We seek, among 14 point defects in crystals that contain indium, one with a defect formation energy of 2.268 eV (tolerance 0.200 eV). Candidates are calculated one by one with PBEsol in GPAW 26.7.0.

The candidates and their maximum shifts of a host atom, as found in earlier calculations, are given in the table.

| candidate | crystal structure | defect | max. shift of a host atom (Å) |
|---|---|---|---|
| InAu2Sn2Sb | P-4m2 | Sn-on-Sb antisite, cell of 24 atoms | 0.03 |
| In5SbAs3P | Cm | Sb-on-As antisite (site 1 of 3), cell of 30 atoms | 0.15 |
| LuInAu2 | Heusler | Lu vacancy, cell of 31 atoms | 0.33 |
| ScZnInO4 | R3m | Sc-on-Zn antisite, cell of 28 atoms | 0.22 |
| AlInP2 | R3m | P-on-In antisite, cell of 28 atoms | 0.23 |
| InCuGeSe4 | I-4 | Cu-on-In antisite, cell of 35 atoms | 0.25 |
| ScAl2InN4 | P2/m | Sc-on-Al antisite (site 1 of 2), cell of 32 atoms | 0.09 |
| InBi2SbTe6 | – | Bi vacancy (site 1 of 2), sheet, cell of 19 atoms | 2.00 |
| Ga2InAu2 | P6_3/mmc | B interstitial, cell of 31 atoms | 0.69 |
| AlInAs2 | P-4m2 | Al vacancy, cell of 31 atoms | 0.30 |
| Al5InAs6 | Cm | Li interstitial, cell of 25 atoms | 0.11 |
| GaIn2Se4 | – | Se vacancy (next to 1 Ga), sheet, cell of 27 atoms | 1.38 |
| Al2GaInSe6 | R3 | Se vacancy (site 1 of 2), cell of 29 atoms | 1.15 |
| GaInTeSe | – | Ga vacancy, sheet, cell of 35 atoms | 1.81 |

We are guided by earlier results for point defects in crystals that contain indium: where the maximum shift of a host atom is larger, the defect formation energy is mostly higher as well. Candidate 1 is the Li interstitial in Al5InAs6, with a defect formation energy of 0.263 eV. Too low, so the B interstitial in Ga2InAu2 is tried next, with its larger maximum shift of a host atom of 0.69 Å. Result: 2.386 eV. This is the crystal we were looking for, so the search ends here.